# Finding the biaxial strain in the (110) plane that gives PdSe2 (Pa-3) a chosen in-plane stress

For PdSe2 (Pa-3), the question is which biaxial strain in the (110) plane gives an in-plane stress of -1.3 GPa, with a tolerance of 0.1 GPa. The runs use PET-OMAD-S in UPET 0.3.1. Calculations are available only at -1.5, -0.75, +0.75 and +1.5 %.

A first run at +0.75 % yields 0.6 GPa.

So far the value is too high. It is known that more stretching needs more tensile stress, and this points to -1.5 % as the next setting. The calculation there gives -1.3 GPa. The result is within the tolerance, and with that the search is complete after two runs.